We look for the biaxial strain in the (100) plane at which AlB3N4 (P-4m2) has a mean nearest-neighbour distance of 1.614 Å. A deviation of up to 0.001 Å is accepted. Each run is a MACE-MPA-0 calculation with MACE 0.3.16. The list of possible settings is fixed: -2.25, -1.5, -0.75 and 0 %. Runs at other settings are not possible.

Run 1 is at 0 % and gives 1.633 Å. The search stands at a value that is too high. It is known that stretching a crystal usually moves its atoms apart. Following that, the next setting is -0.75 %. It gives 1.625 Å. A straight line through the last two points hits the target near -1.78 %. Running at -1.5 %, the closest setting, gives 1.615 Å. The result falls within the tolerance. The search is done, with three runs in total.